# Screening films that contain cadmium for a target ionisation energy

Calculations with PBEsol+D3(BJ) in GPAW are run on one candidate at a time to find which of 11 films that contain cadmium has an ionisation energy of 4.258 eV, within 0.030 eV. Before the calculations, the structures were relaxed using PBE. Earlier calculations give the following band gap for each candidate.

```
candidate        crystal structure                     film  band gap (eV)
CdF2(111)                 fluorite                   12.7 Å          2.891
Cd5Te3S2(110)                    –   12 Å, S at the surface          0.812
Cd2SeS(11-20)                 P3m1                    8.6 Å          1.612
CdSe(11-20)              NiAs type                   10.2 Å          0.680
LiCdAs(110)           half-Heusler                    8.9 Å          0.481
Cd3TeSeS(11-20)               P3m1                    6.6 Å          1.444
ZnCdSeS(11-20)                P3m1                    8.2 Å          1.833
Cd3Te2S(10-10)                   –   12 Å, S at the surface          0.888
Cd3Te2Se(10-10)                  –  12 Å, Se at the surface          1.018
ZnCdTe2(11-20)                 R3m                    9.0 Å          1.472
CdHgTeS(11-20)                P3m1                    8.9 Å          1.066
```

Among films that contain cadmium, a larger band gap has mostly gone with a higher ionisation energy in earlier results. The choice follows this.

1. Candidate one is ZnCdSeS(11-20): 6.025 eV.
2. That is too high. The next candidate has a smaller band gap: CdSe(11-20) (0.680 eV), which gives 5.628 eV.
3. The last result is too high, so a crystal with a smaller band gap comes next: LiCdAs(110), at 0.481 eV. It gives 4.248 eV.

This crystal is the one sought, and the search ends.